Task: find which of 10 crystals that contain gallium has a minimum direct gap of 4.8 eV, within 0.2 eV. The minimum direct gap is calculated for one candidate at a time, with r2SCAN+D4 in VASP 6.6.1. Structures were not relaxed in these runs. They had been relaxed earlier with PBEsol.

The mean atomic mass of each candidate is already known:

| candidate | mean atomic mass (u) |
|---|---|
| GaN (wurtzite) | 41.9 |
| AlGa2N3 (Imm2) | 34.7 |
| AlGa2InO6 (R3) | 37.7 |
| AlGaO3 (R3) | 28.9 |
| AlGaO3 (R3c) | 28.9 |
| AlGaIn2O6 (P-6m2) | 42.2 |
| GaAlN2 (R-3m) | 31.2 |
| GaIn3N4 (P6_3mc) | 58.8 |
| AlGa2InSe6 (R3) | 75.5 |
| GaInN2 (P3m1) | 53.1 |

Guide for the choice: among crystals that contain gallium, a higher mean atomic mass has mostly come with a smaller minimum direct gap in earlier results.

Run 1 is AlGaIn2O6. The minimum direct gap comes out at 2.8 eV. Too low, so we look for a lower mean atomic mass. AlGaO3 (R3) has 28.9 u. It gives 4.9 eV. This is the crystal that was looked for. The search ends after two runs.